Goal: the pressure at which CdSe (wurtzite) has a band gap of 1.57 eV, within 0.02 eV. Calculations with HSE06@PBE in GPAW. Before these runs, each structure was relaxed with r2SCAN. Choice of setting is restricted to 0, 2, 4, 6 and 8 GPa.

The first setting, 0 GPa, gives 1.39 eV. With the first run at an end of the range and its value too low, only one direction is left. Running 2 GPa gives 1.48 eV. A straight line through the last two results points to about 4.0 GPa. 4 GPa is the nearest setting and gives 1.56 eV. This lies within tolerance. No further runs are needed.

Below is every run from this text, in run order.

| pressure (GPa) | band gap (eV) |
|---|---|
| 0 | 1.39 |
| 2 | 1.48 |
| 4 | 1.56 |